This entry follows a search among 14 crystals that contain titanium for an elastic constant C12 of 30.2 GPa, to within 4.0 GPa. Each candidate was calculated in turn with PET-MAD-S 1.6+D3(BJ) in UPET 0.3.1. The table lists the formation energy of the candidates, as obtained in earlier calculations.

<table>
<tr><th>candidate</th><th>structure</th><th>formation energy (eV/atom)</th></tr>
<tr><td>HfTiS4</td><td>I-4</td><td>-1.3898</td></tr>
<tr><td>Rb4TiPtCl12</td><td>P-3m1</td><td>-1.8443</td></tr>
<tr><td>TiSnS4</td><td>P3m1</td><td>-1.0708</td></tr>
<tr><td>TiPbCl6</td><td>R3</td><td>-1.7042</td></tr>
<tr><td>Rb4TiPtBr12</td><td>P-3m1</td><td>-1.6170</td></tr>
<tr><td>TiSiC2</td><td>R3m</td><td>-0.2246</td></tr>
<tr><td>TiSiC2</td><td>P6_3mc</td><td>-0.2604</td></tr>
<tr><td>TiSn2Se2S4</td><td>P-3m1</td><td>-0.8307</td></tr>
<tr><td>TiSnS4</td><td>I-4</td><td>-0.8937</td></tr>
<tr><td>TiAsCl</td><td>P3m1</td><td>-1.1257</td></tr>
<tr><td>TiSn2Se2S4</td><td>P3m1</td><td>-0.8340</td></tr>
<tr><td>TiSnSe4</td><td>P3m1</td><td>-0.8392</td></tr>
<tr><td>LiTiAlPd</td><td>F-43m</td><td>-0.5784</td></tr>
<tr><td>Ti2Pt2SiGe</td><td>P-4m2</td><td>-1.0009</td></tr>
</table>

Earlier data on crystals that contain titanium point the way here. Those with a higher formation energy mostly show a higher elastic constant C12. Starting with HfTiS4, the calculated elastic constant C12 is 5.0 GPa. The value falls short, which points to a crystal with a higher formation energy. Next is TiSnS4 (P3m1) (-1.0708 eV/atom), giving 35.6 GPa. A linear estimate from the last two results points to a formation energy near -1.1271 eV/atom. The closest remaining candidate is TiAsCl, at -1.1257 eV/atom, which yields 29.3 GPa. This crystal is the one we were looking for, so the search stops here.